**Searching crystals of space group Amm2 for a target minimum optical phonon frequency**

Target: minimum optical phonon frequency of 160.4 cm⁻¹ ± 4.0 cm⁻¹ among 10 crystals of space group Amm2. Candidates are calculated one by one with PBEsol in the unnamed code. Earlier calculations give the bulk modulus of each candidate:

```
candidate   bulk modulus (GPa)
Cu2AgSn                    116
KLaRu2O6                   170
Nb2WCN2                    349
Ta2NbCN2                   310
ZrHfTi2Si8                 139
NbInPb2O6                   94
Ta2Si3Ge                   185
La2InSi                     59
ZrMo3CN3                   306
TiNbSi4                    154
```

Earlier results for crystals of space group Amm2 show that those with a higher bulk modulus mostly have a higher minimum optical phonon frequency. This guides the choice of the next candidate.

Starting with La2InSi: 80.1 cm⁻¹. To bring the value up, Ta2Si3Ge is chosen for its higher bulk modulus (185 GPa). Result: 116.0 cm⁻¹. Linear estimate: target near bulk modulus 341 GPa. Nb2WCN2, at 349 GPa, is closest among those left and gives 158.1 cm⁻¹. This crystal matches the target within the tolerance, which ends the search after three runs.